## InAs (zinc blende): adjusting thickness of a film with (110) faces to reach a target minimum direct gap

Target: a minimum direct gap of 1.58 eV for InAs (zinc blende), with a tolerance of 0.04 eV. The setting to vary is the thickness of a film with (110) faces, and the calculations use PBE in VASP 6.6.1. The crystal structures had been relaxed with PBEsol before these calculations. Only the settings 4.3, 6.5, 8.6 and 10.8 Å are available, so the search is limited to these values.

The first run, at 8.6 Å, gives 0.87 eV. Too low so far. To learn which way to move, we add a run at 4.3 Å, which gives 1.56 eV. The result matches the target within the tolerance, so we stop here.